Determination of the share of Sn replaced by Ge that gives Sn3N4 (P6_3/m) a prescribed maximum zone-centre vibration frequency

The aim is to establish the share of Sn replaced by Ge for which the maximum zone-centre vibration frequency of Sn3N4 (P6_3/m) lies within 8.00 cm⁻¹ of 882.86 cm⁻¹. To this end, runs at several settings were made with PBEsol in the unnamed plane-wave code. Calculations can be performed only at the following settings: 0, 16.7, 66.7 and 83.3 %.

The first run, at 83.3 %, gives 914.89 cm⁻¹. A value that is too high at the extreme setting used first confines the search to one side. Accordingly, the next run is made at 16.7 % and gives 808.20 cm⁻¹. According to a straight line through the last two points, the target lies at about 63 %. Of the available settings, 66.7 % is nearest. It yields 881.36 cm⁻¹. The result is thus close enough to the target, and the search is complete after three runs.